A wanted lattice parameter a for TiH2 (fluorite) by adjusting the pressure

Calculations with SCAN in GPAW are used to find the pressure at which the lattice parameter a of TiH2 (fluorite) equals 4.343 Å within 0.003 Å. Runs are restricted to 0, 1.5, 3, 4.5 and 6 GPa, and the search is confined to these settings.

A first run at 0 GPa yields 4.397 Å.

It is known that pressure usually shortens the lattice parameters. Because the current value is too high, the next run used 3 GPa and obtained 4.369 Å.

By a straight line through the last two runs, the target lies at about 5.8 GPa. Taking the nearest setting, 6 GPa, the result is 4.343 Å.

That result is within the tolerance, and the search stops after three runs.

The table below lists every run described above, in the order in which they were made.

| pressure (GPa) | a (Å) |
|---|---|
| 0 | 4.397 |
| 3 | 4.369 |
| 6 | 4.343 |